We searched 9 crystals that contain aluminium for one with a density of 5.3 g/cm³, within 0.1 g/cm³, computing the density of each candidate in turn with PBE in the unnamed plane-wave code. We already had the mean atomic mass of each candidate, listed here.

```
candidate  structure  mean atomic mass (u)
AlGa5As6        P31m                 68.76
AlO5          P4/mmm                 17.83
LaAl3N2         I4mm                 41.31
Al4N3           R-3m                 21.42
K2AlRu4         P4mm                 72.78
Al3Si2I         Amm2                 44.00
Al2Si         I4/mmm                 27.35
Al4Cu       P6_3/mmc                 34.29
AlN2          I4/mcm                 18.33
```

For crystals that contain aluminium, earlier results show a higher density mostly where the mean atomic mass is higher, so this trend guides the search.

1. A first calculation for AlN2 yields a density of 3.8 g/cm³.
2. The value is below the target, and the next candidate therefore has a higher mean atomic mass. For Al3Si2I, with 44.00 u, the result is 3.1 g/cm³.
3. The outcome for Al3Si2I runs against the rule of thumb, showing that the mean atomic mass does not account for everything. The search continued. Since the result is too low, we chose K2AlRu4, whose mean atomic mass is higher at 72.78 u, and obtained 5.3 g/cm³.

The target, 5.3 g/cm³, is thus matched within the tolerance, and the search ends with this crystal after three runs.